Finding the share of Pb replaced by Ca that gives PbI2 (CdI2 type) a target band gap

At which share of Pb replaced by Ca does the band gap of PbI2 (CdI2 type) come to 2.99 eV, within 0.07 eV? Calculations with r2SCAN+rVV10 in the unnamed plane-wave code answer this. No values are stored for settings other than 0, 25, 50, 75 and 100 %.

The first run, at 0 %, gives 2.58 eV.

With the first run at an extreme setting and a result below the target, there is no room to go further out. The search continues with 25 % and obtains 3.01 eV. With the target of 2.99 eV met within the tolerance, the search ends.